Finding the biaxial strain in the (001) plane at which AlFe (CsCl type) reaches a chosen maximum zone-centre phonon frequency without LO shift

Using GPAW with PBE, several runs were made to find the biaxial strain in the (001) plane at which AlFe (CsCl type) has a maximum zone-centre phonon frequency without LO shift of 346 cm⁻¹, allowing a difference of 1 cm⁻¹. It should be kept in mind that runs are possible only at -0.8, 0, +0.8 and +1.6 %.

Starting at -0.8 %, the calculated value is 353 cm⁻¹. Since the first result was too high and it came from the setting at the very end of the range, the search had to move in the only direction left. This led to +0.8 %, which gave 343 cm⁻¹.

From the last two runs, a straight line would reach the target near +0.32 %. Since the nearest available setting is 0 %, the next run uses it and gives 346 cm⁻¹. The result is within the tolerance, so the search is complete after three runs.